Which of 10 crystals of three elements has an effective electron mass of 1.6 mₑ, within 0.1 mₑ? I calculate the effective electron mass with r2SCAN+rVV10 in VASP 6.6.1, one candidate at a time. I took the structures from an earlier relaxation with HSE06+D3.

Earlier calculations provide the minimum direct gap for all candidates, as follows.

| candidate | structure | minimum direct gap (eV) |
|---|---|---|
| AlSbCl6 | C2/m | 3.968 |
| HgH6C2 | P2_1/c | 4.600 |
| P2Te2S | R-3m | 0.786 |
| AlSbBr6 | C2/m | 3.181 |
| In2TeSe | P-3m1 | 0.641 |
| As2Te2S | R-3m | 0.803 |
| AlSbI6 | C2/m | 2.422 |
| H7C11N | P2_1/c | 2.339 |
| YSiTe3 | P-31m | 1.313 |
| ScSiTe3 | P-31m | 1.188 |

The choice follows what earlier results show for crystals of three elements, namely that the effective electron mass tends to rise with the minimum direct gap. The first candidate is ScSiTe3, with an effective electron mass of 0.5 mₑ. The result is below the target. Next is H7C11N, with a larger minimum direct gap of 2.339 eV, which gives 1.6 mₑ. This is the crystal I was looking for, so the search ends here.